Calculations with r2SCAN+D4 in VASP are used to find, among 11 crystals that contain gallium, one with a band gap of 1.740 eV within 0.070 eV. Each calculation treats a single candidate. All calculations use structures relaxed beforehand with r2SCAN.

The table below gives the known mean atomic mass of every candidate.

```
candidate           mean atomic mass (u)
GaInS3 (P6_3/mmc)                  56.14
InGaZnO4 (R3m)                     44.85
Ga2In3As5 (Imm2)                   85.85
Ga3Sb2As (I-4m2)                   87.94
Ga3In5Sb5P3 (Pm)                   92.81
GaIn5As6 (P3m1)                    91.11
Al4Ga3InN8 (Cm)                    34.00
GaIn3P4 (R3m)                      67.26
MgGaIn2 (I-4m2)                    80.92
Ga3Sb2As (Imm2)                    87.94
GaInSe3 (P6_3/mmc)                 84.29
```

Earlier results for crystals that contain gallium show that those with a higher mean atomic mass mostly have a smaller band gap. This guides the choice of the next candidate.

The first calculation, for Ga3Sb2As (I-4m2), yields a band gap of 0.283 eV.

Being below the target, the result points to a crystal with a lower mean atomic mass. For GaInS3, with 56.14 u, the calculation gives 0.336 eV.

Since the value is too low, the search moves to a lower mean atomic mass and takes Al4Ga3InN8 (34.00 u), which yields 2.570 eV.

A straight line through the last two results places the target at a mean atomic mass of about 42.23 u. Of the remaining candidates, InGaZnO4 comes nearest (44.85 u), and it gives 1.721 eV.

With this result the search among the crystals is complete, after four runs.